## Tuning the lattice parameter a of SnSiO4 (Pmmm) through the pressure

The question here is which pressure brings the lattice parameter a of SnSiO4 (Pmmm) to 2.954 Å within 0.002 Å. It is answered with PET-OMat-S calculations in UPET. The choice is limited to 0, 5, 10 and 20 GPa, because runs were possible only at these settings.

At 0 GPa, the first calculation gives 2.964 Å.

Up to this point the value was too high. It is known that pressure usually shortens the lattice parameters, so the search moved to 10 GPa and obtained 2.942 Å.

The last two runs give a linear estimate of about 4.5 GPa. The nearest setting to this is 5 GPa, where the result is 2.954 Å.

This is within the tolerance, so the search ended after three runs.